We seek, among 14 crystals of space group Pmm2, one with a maximum zone-centre phonon frequency without LO shift of 677.0 cm⁻¹ (tolerance 20.0 cm⁻¹). Candidates are calculated one by one with PET-OMAD-S in UPET. The mean atomic mass, already known for each candidate, is listed below.

\begin{tabular}{lr}
\hline
candidate & mean atomic mass (u) \\
\hline
Al4SbAs2N & 49 \\
Si5Sn3 & 62 \\
Ag3Hg3Sn2 & 145 \\
Li3Ag3Sn2 & 73 \\
Hg7Pd & 189 \\
Si2SnC & 47 \\
Ba2VGaO6 & 49 \\
ZrTi2VSi4 & 44 \\
Al2GaInSb4 & 91 \\
ZrTiNb2Si4 & 55 \\
Al3Ag3AuSb & 90 \\
Cd8Te6SeS & 111 \\
Al2Cd3Pt3 & 122 \\
InBAsP & 58 \\
\hline
\end{tabular}

We are guided by earlier results for crystals of space group Pmm2: where the mean atomic mass is higher, the maximum zone-centre phonon frequency without LO shift is mostly lower.

The calculation for Cd8Te6SeS, taken first, gives 258.9 cm⁻¹. Too low. We therefore take Si2SnC, whose mean atomic mass is lower (47 u), and obtain 679.8 cm⁻¹. This crystal therefore meets the requirement, which ends the search.